Calculations with PBE in VASP are performed on one candidate at a time to find which of 11 crystals that contain samarium has a volume per atom of 13.64 Å³, within 0.40 Å³.

The table below lists the known mean atomic mass of each candidate.

```
candidate,structure,mean atomic mass (u)
SmTbNi17,R3m,69
SmFe2SiC,Cmcm,60
SmAl3Fe2,Pbcm,57
Sm3V2Se6S2,R-3c,84
Sm2Co7AsP3,Pmn2_1,68
Sm3Ni2Hg2,Pnma,139
Sm4Ni7Ge6,Im-3m,85
SmCrGe,Pnma,92
Sm4V4Pd8C,P4/mmm,98
Sm2Mn2Fe15,R-3m,66
SmCo2Si,Pnma,74
```

The choice of candidates was guided by earlier results for crystals that contain samarium, according to which those with a higher mean atomic mass mostly show a larger volume per atom. The first crystal examined is Sm4V4Pd8C, and its volume per atom is 18.13 Å³. To lower the result, a crystal with a lower mean atomic mass is selected: SmCo2Si (74 u). Its calculation yields 15.56 Å³. The value is too high, and Sm2Mn2Fe15, having a lower mean atomic mass of 66 u, is therefore examined. It gives 13.12 Å³. From a straight line through the last two points, the target is expected near a mean atomic mass of 68 u. Among those remaining, Sm2Co7AsP3 (68 u) is nearest, and its calculation gives 13.62 Å³. This crystal meets the target within the tolerance and is thus the one being looked for.